Which of 13 crystals that contain arsenic has a mean nearest-neighbour distance of 2.60 Å, within 0.01 Å? The mean nearest-neighbour distance is calculated with PET-OMat-S in UPET, one candidate at a time. For all candidates, the mean atomic mass is known in advance:

```
candidate            mean atomic mass (u)
Al4AsP3 (Cm)                        34.47
Ga3AlAs4 (Cm)                       66.98
Nb3AsP2 (C2)                        69.26
MoAs2 (C2/m)                        81.93
Ga4AsP2N (R3m)                      53.72
AlGa2InBi3As (Cm)                  122.89
Mn2As (P4/nmm)                      61.60
Mg3Ni3As4 (P-43m)                   54.87
AlGa2SbAs2 (P3m1)                   73.01
Al3AgAs2Te2 (P-4m2)                 74.23
ZnSiSbAs (C2)                       72.54
In2SbAs (Cc)                       106.58
GaInAs2 (P-4m2)                     83.60
```

Earlier results for crystals that contain arsenic show that those with a higher mean atomic mass mostly have a larger mean nearest-neighbour distance. This guides the choice of candidates. The calculation for ZnSiSbAs, the first candidate, yields 2.49 Å. Since that is too low, GaInAs2, with a higher mean atomic mass of 83.60 u, is next. Result: 2.56 Å. Below the target. Next is In2SbAs, whose mean atomic mass is higher at 106.58 u, with a result of 2.73 Å. After three runs, the search ends without a match. The results so far and the search rule place the wanted mean atomic mass between 83.60 u and 106.58 u, but none of the untried candidates falls in that range. The closest result was that of GaInAs2, at 2.56 Å.